At which strain along [1-100] under uniaxial stress does the uniaxial stress of Bi2Sb2Te3Se3 (R3m) come to -0.71 GPa, within 0.07 GPa? We answer this with SevenNet-l3i5+D3(BJ) calculations in SevenNet. We can only run the calculation at -2, -1, +1 and +2 %.

The first run, at +2 %, gives 0.73 GPa. With the value too high at this point, the physics helps: more stretching needs more tensile stress. Following that, the next setting is -1 %, which gave -0.36 GPa.

Following a straight line through the last two runs, the target falls at about -2.0 %. So the next run is at -2 %, the nearest available setting, giving -0.72 GPa. That falls within the tolerance, which finishes the search after three runs.